The aim is to find, among 12 crystals that contain lanthanum, one with a formation energy of -0.8913 eV/atom (tolerance 0.1000 eV/atom). Each candidate is calculated in turn with r2SCAN in the unnamed plane-wave code. For guidance, the known mean atomic mass of every candidate is listed below.

| candidate | mean atomic mass (u) |
|---|---|
| NaLaPb2O6 (P4/mmm) | 67 |
| La2ScAl3O9 (P-3m1) | 37 |
| La7Rh3 (P6_3mc) | 128 |
| LaZnAuSb2 (P3m1) | 129 |
| LaFeAsSe (P4/nmm) | 87 |
| CsLaZrHfO6 (Cm) | 64 |
| La2ScAlO6 (R3) | 45 |
| La2O3 (Ia-3) | 65 |
| LaYAl2O6 (P4/mmm) | 38 |
| LaRu2As2 (I4/mmm) | 98 |
| CaLaTa2O6 (Fm-3m) | 64 |
| La2AlBiO6 (P4/mmm) | 61 |

In crystals that contain lanthanum, the mean atomic mass and formation energy have mostly moved together in earlier results: a higher mean atomic mass, a higher formation energy. That is used to pick the next candidate.

The calculated formation energy of La2O3, the first candidate, is -3.6829 eV/atom.

That is below target. Next is LaZnAuSb2, with a higher mean atomic mass of 129 u. Result: -0.6930 eV/atom.

A straight line through the last two results puts the target at a mean atomic mass of about 125 u. The closest remaining candidate is La7Rh3 (128 u), which gives -0.5770 eV/atom.

For La7Rh3 the value moved away from the target. The tendency with mean atomic mass does not hold here. Since the value is too high, a lower mean atomic mass is needed. LaRu2As2, with 98 u, gives -0.8711 eV/atom.

This crystal meets the target within the tolerance. Total: four runs.